Which pressure gives the wanted change in volume per atom for Rb2S (antifluorite)

For Rb2S (antifluorite), I need the pressure that brings the change in volume per atom to -23.04 %, within 0.70 %. The runs use PBEsol in Quantum ESPRESSO. Only 2, 4, 6 and 8 GPa can be computed, so I stay with those.

I begin with 2 GPa and get -8.81 %.

Since the first run sat at an extreme setting and gave too high a value, only one direction is left to search. The next run used 4 GPa. It gave -14.69 %.

A linear estimate gives about 6.8 GPa. I take 6 GPa, the nearest setting, and get -19.12 %.

A straight line through the last two runs reaches the target at about 7.8 GPa. The nearest setting available is 8 GPa, which gives -22.64 %.

That meets the target of -23.04 %, and I end the search.